# Searching crystals of space group P4/mmm that contain copper for a chosen transverse speed of sound

We have 10 crystals of space group P4/mmm that contain copper and want one whose transverse speed of sound is 2.031 km/s, plus or minus 0.050 km/s. One candidate at a time, we calculate it with PBE in the unnamed code. Earlier calculations give us the mean nearest-neighbour distance for each candidate. They are collected here:

| candidate | mean nearest-neighbour distance (Å) |
|---|---|
| Cu2AgSn | 2.7889 |
| TiAlCu2 | 2.6605 |
| CuSnPF | 2.2624 |
| ZnGaCu2 | 2.6172 |
| InCu2Ag | 2.7786 |
| Lu2Ga8Cu | 2.7592 |
| LaHf2CuO6 | 2.2096 |
| NaSc2CuTe4 | 2.9363 |
| LiZnCu2 | 2.6136 |
| LaZr2CuO6 | 2.2202 |

Earlier results for crystals of space group P4/mmm that contain copper show that those with a larger mean nearest-neighbour distance mostly have a lower transverse speed of sound. That gives us a way to choose the next candidate. Let's begin with Cu2AgSn. Its transverse speed of sound is 1.604 km/s. We're under the target, so the next candidate should have a smaller mean nearest-neighbour distance. LiZnCu2 has 2.6136 Å, and it comes out at 2.312 km/s. The linear estimate says a mean nearest-neighbour distance of about 2.6832 Å. The best match left is TiAlCu2, with 2.6605 Å, and it comes out at 2.887 km/s. Against what the rule of thumb suggests, TiAlCu2 takes us further from the target, which shows the mean nearest-neighbour distance isn't the whole story. We're over the target, so the next candidate should have a larger mean nearest-neighbour distance. InCu2Ag has 2.7786 Å, and it comes out at 1.664 km/s. If we draw a straight line through the last two points, the target sits at a mean nearest-neighbour distance near 2.7432 Å. The closest remaining candidate is Lu2Ga8Cu, at 2.7592 Å, which gives 2.052 km/s. That meets the target of 2.031 km/s within the tolerance, so this crystal is the answer. The search took five runs.